### Finding the biaxial strain in the (0001) plane that gives CdHgTeS (P3m1) a target volume per atom

For CdHgTeS (P3m1) we ask which biaxial strain in the (0001) plane gives a volume per atom of 28.9 Å³ within 0.1 Å³. The answer comes from a series of PBEsol calculations carried out in GPAW 26.7.0. Only -2, -1, 0, +1 and +2 % can be chosen as settings for a run.

The first run, at 0 %, gives 29.6 Å³.

So far the result is too high. We know that stretching a crystal usually gives it more volume, and this tells us which side to move to. The next setting is -2 %, and it gives 28.9 Å³. With this, we are within the tolerance of the target, and no further runs are needed.